# Tuning Mg3Bi2 (C2/m) to a wanted Debye temperature by varying the share of Bi replaced by As

We want the share of Bi replaced by As at which Mg3Bi2 (C2/m) has a Debye temperature of 258.4 K, give or take 7.0 K. The runs below use PBEsol in VASP 6.6.1. For this one, runs can be done at 0, 50, 75 and 100 % and nowhere in between.

Starting at 0 %, the run gives 179.3 K.

The first run already used the setting at the end of the range, and the value came out too low. That leaves only the settings on one side to try, so the next run was 75 %. It gave 255.4 K.

So 75 % does it, with 255.4 K. That took two runs in total.